Goal: find which of 13 crystals of space group R3m that contain carbon has an electron–phonon coupling constant of 0.323, within 0.020. The electron–phonon coupling constant is calculated for one candidate at a time with PBEsol in the unnamed plane-wave code.

Each candidate and its Drude plasma energy, computed earlier:

```json
[
  {"candidate": "TiNbCN", "Drude plasma energy (eV)": 6.534},
  {"candidate": "ZrTiCN", "Drude plasma energy (eV)": 6.085},
  {"candidate": "TiTaCN", "Drude plasma energy (eV)": 6.842},
  {"candidate": "VWPC", "Drude plasma energy (eV)": 4.095},
  {"candidate": "ZrNbCN", "Drude plasma energy (eV)": 6.332},
  {"candidate": "TaVWC2", "Drude plasma energy (eV)": 5.594},
  {"candidate": "V2AlC", "Drude plasma energy (eV)": 4.054},
  {"candidate": "WMoC", "Drude plasma energy (eV)": 6.247},
  {"candidate": "Hf2CN", "Drude plasma energy (eV)": 4.265},
  {"candidate": "TiVCN", "Drude plasma energy (eV)": 5.108},
  {"candidate": "ZrTiC", "Drude plasma energy (eV)": 3.557},
  {"candidate": "ZrTaCN", "Drude plasma energy (eV)": 6.781},
  {"candidate": "NbAlC", "Drude plasma energy (eV)": 3.838}
]
```

Earlier results for crystals of space group R3m that contain carbon show that those with a higher Drude plasma energy mostly have a larger electron–phonon coupling constant. This guides the choice. The first candidate is VWPC. Its electron–phonon coupling constant comes out as 0.630. The value lies above the target. A lower Drude plasma energy is called for, and NbAlC, at 3.838 eV, gives 0.251. Following a straight line through the last two results, a Drude plasma energy of about 3.887 eV should fit. V2AlC, with 4.054 eV, is the nearest remaining and gives 0.273. Search closed without a match. The results so far and the search rule put the wanted Drude plasma energy between 4.054 eV and 4.095 eV, but no untried candidate falls in that range. Closest: V2AlC, at 0.273.